Among 13 crystals that contain zirconium, one with a Fermi velocity of 4.05 ×10⁵ m/s is wanted, to within 0.20 ×10⁵ m/s. The Fermi velocity is obtained for each candidate in turn with optB88-vdW, using VASP 6.6.1. The table below gives the volume per atom of each candidate, taken from earlier calculations.

```
candidate   structure  volume per atom (Å³)
ZrTe          WC type                  24.4
ZrAlNi2       Heusler                  14.3
ZrMo        CsCl type                  18.5
ZrN         rock salt                  12.1
LuYZrTa          Pmm2                  24.2
ZrAl3      Cu3Au type                  17.3
ZrSe2        fluorite                  24.0
ZrC         rock salt                  13.1
Zr3Cu      Cu3Au type                  19.9
ZrRu        CsCl type                  17.4
Zr2Ag          I4/mmm                  21.3
ZrSi             Cmmm                  18.5
ZrVC2            R-3m                  11.0
```

Previous work on crystals that contain zirconium shows that a larger volume per atom usually goes with a lower Fermi velocity. Within crystals that contain zirconium, this serves as a guide when choosing which candidate to calculate.

The search starts with ZrAl3, which gives 6.96 ×10⁵ m/s. The result is above the target, which points to a crystal with a larger volume per atom. ZrSe2, whose volume per atom is 24.0 Å³, gives 2.55 ×10⁵ m/s. On a straight line through the two latest results, the target corresponds to a volume per atom of about 21.7 Å³. Among the remaining candidates Zr2Ag is nearest, with 21.3 Å³. Its value is 4.05 ×10⁵ m/s. The search therefore ends here, after three runs, with this crystal as the answer.